**Value of share of Sr replaced by Ba giving a required lattice parameter a for SrZrO3 (Pnma)**

Which share of Sr replaced by Ba gives SrZrO3 (Pnma) a lattice parameter a of 5.892 Å, within 0.004 Å? This is determined with PBE in Quantum ESPRESSO. Runs are possible only at the following settings: 0, 25, 50, 75 and 100 %.

Starting at 75 % gives 5.957 Å.
This is too high, and one run does not show which way to go. A second run at 25 % gives 5.900 Å.
The change was in the right direction but insufficient, so 0 % is next: 5.878 Å.
Between the neighbouring settings 0 % and 25 % the result passes 5.892 Å without either coming within the tolerance. The nearest result is 5.900 Å, for 25 %. A straight line between the two gives the target at about 16 %.